Among 11 crystals that contain arsenic, which one has a minimum optical phonon frequency of 59.55 cm⁻¹, within 2.00 cm⁻¹? We calculate the minimum optical phonon frequency one candidate at a time with PET-MAD-S 1.6 in UPET 0.3.1.

The earlier calculations give us the bulk modulus of every candidate, as the table shows:

| candidate | structure | bulk modulus (GPa) |
|---|---|---|
| NaAsTeSe | R3m | 36.60 |
| ZnSnAs2 | P3m1 | 55.32 |
| RbSnAs | P6_3mc | 26.22 |
| Al4Ga2Sb5As | Cm | 52.59 |
| AlGa2BiAs2 | I-4m2 | 58.08 |
| Al3B2As3P2 | Imm2 | 91.19 |
| Al5InAs3P3 | Cm | 70.50 |
| GaInAsP | P3m1 | 64.50 |
| Al6Sb3As2P | Pm | 59.54 |
| Al3AsPN | P3m1 | 94.72 |
| AlTlAs2 | P4/mmm | 48.40 |

We lean on earlier results for crystals that contain arsenic here, which show that those with a higher bulk modulus mostly also have a higher minimum optical phonon frequency.

Our first pick is Al3B2As3P2. It comes out at 82.27 cm⁻¹. The value lies above the target. A crystal with a lower bulk modulus should help, so GaInAsP (64.50 GPa) is next, giving 59.54 cm⁻¹. So this is the crystal we were looking for.